For NaLiMg2F6 (Amm2), the question is which pressure gives a minimum direct gap of 7.31 eV within 0.04 eV. Each run is a PBEsol calculation in Quantum ESPRESSO. Calculations are available only at 0, 2.5, 5 and 10 GPa.

At 0 GPa, the starting point, the result is 6.91 eV. A value below the target at the end of the range leaves only one direction open. The run with 5 GPa comes next and gives 7.31 eV. This value is close enough to 7.31 eV, so no further runs are needed. Total: two runs.